Adjusting biaxial strain in the (110) plane to reach a target maximum zone-centre phonon frequency without LO shift for SiGe (zinc blende)

PET-MAD-S 1.6 calculations in UPET are used to find the biaxial strain in the (110) plane at which SiGe (zinc blende) has a maximum zone-centre phonon frequency without LO shift of 400.2 cm⁻¹, to within 0.6 cm⁻¹. Only the settings 0, +1.2, +2.4 and +3.6 % are open for runs.

Run 1 at 0 % yields 412.9 cm⁻¹. First run at an extreme setting: the value is too high. All remaining settings lie on one side of it. Next is +1.2 %, with a result of 407.3 cm⁻¹.

A straight line through the last two runs reaches the target at about +2.7 %. Nearest available setting: +2.4 %, giving 403.6 cm⁻¹. Drawing a straight line through the last two results gives about +3.5 %. +3.6 % is the nearest setting and yields 400.1 cm⁻¹. That lies close enough to the target of 400.2 cm⁻¹, and the search stops here after four runs.